Matching a target defect formation energy among tellurium vacancies

Question: which of 15 tellurium vacancies reaches a defect formation energy of 2.231 eV, within 0.030 eV? Candidates are taken one by one and calculated with PBE+D3(BJ) in VASP 6.6.1.

The table below collects the maximum shift of a host atom for every candidate, as found in earlier calculations.

| candidate | crystal structure | defect | max. shift of a host atom (Å) |
|---|---|---|---|
| In3Te4 | R-3m | Te vacancy (6-fold site), cell of 27 atoms | 0.238 |
| W2TeSe3 | P3m1 | Te vacancy, cell of 23 atoms | 0.155 |
| TiTaTe4 | P-3m1 | Te vacancy (next to 3 Ti), cell of 23 atoms | 0.081 |
| HfTeS | P-6m2 | Te vacancy, cell of 23 atoms | 0.472 |
| Sb2Te2Se | Cm | Te vacancy (site 1 of 4), cell of 29 atoms | 0.466 |
| W2TeS3 | P3m1 | Te vacancy, cell of 23 atoms | 0.122 |
| BiSbTeSe2 | R3m | Te vacancy, cell of 34 atoms | 0.383 |
| Te | C2 | Te vacancy (site 1 of 2), −2% biaxial strain in the (11-20) plane, cell of 23 atoms | 0.370 |
| BiSb3Te4Se2 | R3m | Te vacancy (site 3 of 4), cell of 29 atoms | 0.150 |
| W4Te3S5 | Pm | Te vacancy (site 1 of 3), cell of 23 atoms | 0.169 |
| Sb2As2Te3Se3 | Cm | Te vacancy (site 2 of 3), cell of 29 atoms | 0.314 |
| Bi5SbTe6 | P3m1 | Te vacancy (site 2 of 6), cell of 35 atoms | 0.198 |
| WMoTe2S2 | P-6m2 | Te vacancy, −0.75% biaxial strain in the (0001) plane, cell of 23 atoms | 0.126 |
| TaWTeS3 | P3m1 | Te vacancy, cell of 23 atoms | 0.110 |
| Nb2TeS3 | P3m1 | Te vacancy, cell of 23 atoms | 0.355 |

To choose among the candidates, we use what earlier results show for tellurium vacancies: a larger maximum shift of a host atom mostly comes with a lower defect formation energy.

The search begins with the Te vacancy in TiTaTe4, whose defect formation energy is 2.940 eV. Above the target. Next is the Te vacancy in In3Te4, with a maximum shift of a host atom of 0.238 Å, which is larger. The calculation gives 1.686 eV. The linear estimate from the last two results is a maximum shift of a host atom of about 0.170 Å. The closest remaining candidate is the Te vacancy in W4Te3S5 (0.169 Å). It gives 2.186 eV. Through the last two results a straight line suggests a maximum shift of a host atom near 0.163 Å. The Te vacancy in W2TeSe3, at 0.155 Å, is the nearest of the remaining candidates and gives 2.197 eV. Too low, so a smaller maximum shift of a host atom is wanted next. The Te vacancy in BiSb3Te4Se2, with 0.150 Å, gives 1.727 eV. For the Te vacancy in BiSb3Te4Se2 the value went the wrong way. This shows that maximum shift of a host atom is only a rough guide, and the search continues. Since the value lies below the target, we take the Te vacancy in TaWTeS3, whose maximum shift of a host atom is smaller at 0.110 Å. Its result is 2.222 eV. That matches the target 2.231 eV within the tolerance, and the search ends after six runs.